At what shear strain between [0001] and [11-20] does the minimum direct gap of GaP (wurtzite) reach 2.062 eV, within 0.006 eV? We answer this with G0W0@PBEsol calculations in VASP. We did not relax the structures with the same method. That step was done with PBEsol. Only a fixed set of settings can be run: 0, +1.8, +3.6 and +5.4 %.

The first try is at 0 %, and it gives 2.129 eV. Since the first setting was at the end of the list and gave a value that is too high, the remaining settings all lie on one side. We take +1.8 %. The result is 2.109 eV. A straight line through the last two points meets the target at roughly +6.0 %. So we try +5.4 % next. The result is 2.014 eV. Draw a straight line through the last two results. It hits the target near +3.6 %. We run at +3.6 %, the closest setting we have, and get 2.065 eV. This is close enough to the target of 2.062 eV, and we stop after four runs.